**Screening crystals of space group R-3m by formation energy**

Our task is to find, among 13 crystals of space group R-3m, a crystal with a formation energy of -1.5805 eV/atom, within 0.0800 eV/atom. Each candidate gets its own PBEsol calculation in VASP 6.6.1. Earlier calculations tell us the mean nearest-neighbour distance of all the candidates. Let us write them down.

| candidate | mean nearest-neighbour distance (Å) |
|---|---|
| Cd6AsP3 | 2.66 |
| VMn3Ag2O8 | 1.98 |
| CoAu | 2.67 |
| ZnCdTe2 | 2.88 |
| GaP | 2.29 |
| LuScTe2 | 2.93 |
| MoSiN2 | 2.00 |
| Li4Co3NiO8 | 1.95 |
| TlAgSe2 | 2.78 |
| ScZn2Al3O8 | 1.94 |
| K3Au3Sb2 | 3.02 |
| ScAlCO | 1.99 |
| ScGaSb2 | 2.88 |

Here the mean nearest-neighbour distance helps us. For crystals of space group R-3m, earlier results show that a larger mean nearest-neighbour distance mostly means a higher formation energy, so we pick candidates accordingly.

1. Our first calculation, for ScGaSb2, gives a formation energy of -0.3179 eV/atom.
2. That is too high, so we pick a crystal with a smaller mean nearest-neighbour distance: GaP, at 2.29 Å, which gives -0.2779 eV/atom.
3. The result for GaP moves away from the target, against the rule of thumb, so mean nearest-neighbour distance is not all that matters. We keep searching. Since we're above the target, we try ScZn2Al3O8, with its smaller mean nearest-neighbour distance of 1.94 Å. It gives -2.7694 eV/atom.
4. If we draw a straight line through the last two points, the target sits near a mean nearest-neighbour distance of 2.11 Å. The closest remaining candidate is MoSiN2, at 2.00 Å, and it gives -0.4984 eV/atom.
5. That lands too high. We choose Li4Co3NiO8, which has a smaller mean nearest-neighbour distance of 1.95 Å, and get -1.5343 eV/atom.

So this is the crystal we are looking for, and we stop after five runs.